Finding the share of Se replaced by Te that gives InAgSe2 (R-3m) the wanted density

So here's the problem: for InAgSe2 (R-3m), what share of Se replaced by Te gives a density of 7.283 g/cm³, to within 0.020 g/cm³? We'll work it out with PBEsol calculations in VASP 6.6.1. Runs exist for 0, 16.7, 50, 83.3 and 100 %. Those are the only settings we can pick from.

The first run, at 50 %, gives 7.445 g/cm³. The result is too high. To find out which direction helps, we make a second run at 16.7 %, which comes out at 7.335 g/cm³. A straight line through the last two results hits the target at roughly 1 %. The nearest setting to that is 0 %, which gives 7.285 g/cm³. That is within the tolerance, so the search ends here, after three runs.